The question is this. At which share of Te replaced by P does the gap between filled and empty levels of PtTe2 (sheet) reach 0.17 eV, within 0.04 eV? Calculations with r2SCAN in GPAW will answer it. Runs are possible at 0, 4.17, 7.14 and 12.5 %, and at no other setting.

At 12.5 %, the starting point, the value is 0.00 eV. The value from the first run is too low. That run used the outermost setting, so nothing lies further in that direction. We therefore turn to 4.17 %, and obtain 0.32 eV. A straight line through the last two runs reaches the target at about 8.1 %. The nearest available setting is 7.14 %. It gives 0.17 eV. This lies within the tolerance of the target, so the search ends.